This section describes a search among 10 germanium-doped crystals for a substitution energy of 2.64 eV, allowing 0.10 eV. Candidates are calculated one at a time with SevenNet-0 in SevenNet. For each candidate, the distance to the site's neighbours is already known from earlier calculations, and we list it below.

<table>
<tr><th>candidate</th><th>crystal structure</th><th>defect</th><th>mean distance to neighbours (Å)</th></tr>
<tr><td>ZnSiP2</td><td>R3m</td><td>Ge-doped, cell of 28 atoms</td><td>2.4312</td></tr>
<tr><td>AlB2</td><td>P6/mmm</td><td>Ge-doped, cell of 24 atoms</td><td>2.4211</td></tr>
<tr><td>Ta2NbAl12W</td><td>Pmmm</td><td>Ge-doped, cell of 32 atoms</td><td>2.8043</td></tr>
<tr><td>PdSi</td><td>P2_13</td><td>Ge-doped, cell of 32 atoms</td><td>2.8614</td></tr>
<tr><td>Al3B5N8</td><td>Cm</td><td>Ge-doped, cell of 32 atoms</td><td>1.8187</td></tr>
<tr><td>LiGaTe2</td><td>I-42d</td><td>Ge-doped, cell of 40 atoms</td><td>2.6859</td></tr>
<tr><td>HfTiW2Si4</td><td>Pm</td><td>Ge-doped, cell of 32 atoms</td><td>2.6828</td></tr>
<tr><td>AlInS3</td><td>R32</td><td>Ge-doped, cell of 30 atoms</td><td>2.5534</td></tr>
<tr><td>Ga5AsP4</td><td>I-4</td><td>Ge-doped, cell of 40 atoms</td><td>2.4512</td></tr>
<tr><td>ZrCuSi2</td><td>P4/nmm</td><td>Ge-doped, cell of 32 atoms</td><td>2.7427</td></tr>
</table>

Earlier results for germanium-doped crystals show that those with a larger distance to the site's neighbours mostly have a lower substitution energy. We use this to guide the choice among the candidates. Starting with Ge-doped Ga5AsP4, we obtain a substitution energy of 0.73 eV. To raise the value, the next candidate is Ge-doped Al3B5N8, with a smaller distance to the site's neighbours, namely 1.8187 Å. Its result is 2.66 eV. Since the result falls within the tolerance, the search ends with this crystal.